# Searching among crystals of space group Pm that contain nitrogen for a target band gap

To find which of 12 crystals of space group Pm that contain nitrogen reaches a band gap of 2.31 eV within 0.10 eV, the candidates are calculated one by one with MS2 in VASP. Relaxed structures were taken from a prior step with PBE.

Listed below is the mean atomic mass of each candidate, which is already known.

| candidate | mean atomic mass (u) |
|---|---|
| Hf3Si3N8 | 52.3 |
| Zr3Si2GeN8 | 36.8 |
| Si3Ge3N8 | 29.6 |
| Ti2Mo2CN | 52.3 |
| Ti2Nb2CN | 51.3 |
| Si3Pb3N8 | 58.4 |
| Hf2Ti2CN | 79.8 |
| Ga2In2SbN3 | 66.6 |
| Zr3Si3N8 | 33.6 |
| ScAl2InN4 | 33.7 |
| Si5GeN8 | 23.2 |
| ZrSi2GeSn2N8 | 40.7 |

For crystals of space group Pm that contain nitrogen, earlier results indicate that a higher mean atomic mass usually comes with a smaller band gap. The search uses this as a guide.

For Hf2Ti2CN, the first candidate, the band gap comes out as 0.00 eV. Next comes Hf3Si3N8, chosen for its lower mean atomic mass of 52.3 u because the last result was too low, and it yields 2.39 eV. With this result inside the tolerance, the search among crystals ends after two runs.